Thickness of a film with (100) faces required for a target density of states near the Fermi level of Ti4MoN5 (C2/m)

The thickness of a film with (100) faces is sought at which Ti4MoN5 (C2/m) has a density of states near the Fermi level of 0.471 states/eV per atom within 0.010 states/eV per atom. Each run is a PBEsol calculation in VASP. The choice of setting is restricted to 4.3, 8.6, 12.9 and 17.2 Å.

A first run at 4.3 Å yields 0.673 states/eV per atom. With the first run at an extreme setting giving too high a value, the search can continue on one side only. It continues with 8.6 Å, which gives 0.476 states/eV per atom. The result is within the tolerance, so the search stops here, after two runs.